## Searching crystals that contain zinc for one with the wanted band gap

My goal was to find, among 10 crystals that contain zinc, one whose band gap comes to 2.1 eV within 0.1 eV. I ran LDA calculations in FLEUR MaX-R8.1 for one candidate at a time. Before these calculations I had relaxed the crystal structures with PBEsol.

The mean atomic mass is already known for every candidate, and I list it below.

| candidate | structure | mean atomic mass (u) |
|---|---|---|
| Zn6TeSe3S2 | P3m1 | 68.41 |
| ZnSiN2 | R-3m | 30.37 |
| Mn2ZnCoGe2 | P-6m2 | 63.24 |
| ZnCdSe2 | P-4m2 | 83.93 |
| ZnGaSb | half-Heusler | 85.62 |
| LiZnPTe4 | I-4 | 87.67 |
| Mg2Zn2SeS3 | P3m1 | 44.32 |
| MgZnPt | Imma | 94.92 |
| CaLa2HfZn4 | R-3m | 94.74 |
| Zn3Au3GeSn | Pm | 122.30 |

Among crystals that contain zinc, a higher mean atomic mass has mostly gone with a smaller band gap in earlier results. I let that steer which candidate to try. The first crystal I calculated was Zn6TeSe3S2, which gave 0.2 eV. That was too low. I tried ZnSiN2 next, with a mean atomic mass of 30.37 u, which is lower, and found 2.2 eV. So this is the crystal I was looking for, and I stopped after two runs.